A minimum direct gap of 1.3 eV, within 0.1 eV, is sought among 12 crystals of space group P3m1. For this purpose, the candidates are calculated individually with GPAW at the PBE level.

Known values of the mean atomic mass are collected for every candidate in the table below.

```
candidate    mean atomic mass (u)
SrCeO3                         55
SiC3                           16
MgS                            28
CuAuI2                        129
SnPb2SeS2                     113
Zn5CdSe2S4                     60
Sr3SnSe                        92
GaB5PN5                        19
Zn6Se5S                        68
In2Ag4BrCl5                    77
ZnPb2Te2S                     128
MgZn2Sn3O6                     51
```

Earlier results for crystals of space group P3m1 show that those with a higher mean atomic mass mostly have a smaller minimum direct gap. This was used to guide the choice of candidates.

A first calculation is performed for SnPb2SeS2 and yields a minimum direct gap of 0.2 eV. With the result below the target, Zn6Se5S is selected next for its lower mean atomic mass of 68 u. This yields 1.2 eV. This is within the tolerance of the target, 1.3 eV, and this crystal is therefore identified as the one sought. The search ended after two runs.